Tuning the transverse strain of Mo6SnS8 (R-3) by strain along [0001] under uniaxial stress

At what strain along [0001] under uniaxial stress does the transverse strain of Mo6SnS8 (R-3) reach 0.3 %, within 0.1 %? Calculations with PBEsol in GPAW were used to find out. Bear in mind that we can only look at -1.6, -0.8, +0.8 and +1.6 %, since those are the settings for which runs can be done here.

The search begins at −1.6 %, which gives 0.6 %. The value so far is too high. Since a crystal that is stretched in one direction usually shrinks across it, the next setting to try is +0.8 %, which gives −0.3 %.

A straight line through the last two runs reaches the target at about −0.80 %. The nearest available setting is −0.8 %, which gives 0.3 %. That meets the target within the tolerance, which ends the search after three runs.

The table below lists every run described above, in the order in which they were made.

```
strain (%)	transverse strain (%)
-1.6	0.6
0.8	-0.3
-0.8	0.3
```